## Search among crystals of space group P3m1 for a given minimum optical phonon frequency

Out of 8 crystals of space group P3m1, I want one whose minimum optical phonon frequency comes to 14.95 cm⁻¹ within 3.00 cm⁻¹. The calculations use RPBE in VASP 6.6.1, and I do them for one candidate at a time. The table below gives the known mean atomic mass of each candidate.

```
candidate  mean atomic mass (u)
ZnHgSe2                     106
SiGeSn2                      85
HgPbSe2                     141
MgSiN2                       20
Zn2SeS                       60
MgSiSbN                      47
Zn2TeSe                      84
AlInAsP                      62
```

Earlier results for crystals of space group P3m1 show that those with a higher mean atomic mass mostly have a lower minimum optical phonon frequency. This relation guides the choice among the candidates.

The first candidate is SiGeSn2, with a minimum optical phonon frequency of 43.11 cm⁻¹.

The value lies above the target, which points to a higher mean atomic mass. The next candidate is ZnHgSe2, with 106 u, and it yields 34.92 cm⁻¹.

Above the target, so next comes HgPbSe2, whose mean atomic mass is higher at 141 u. It gives 15.98 cm⁻¹.

That matches the target of 14.95 cm⁻¹, and the search ends after three runs.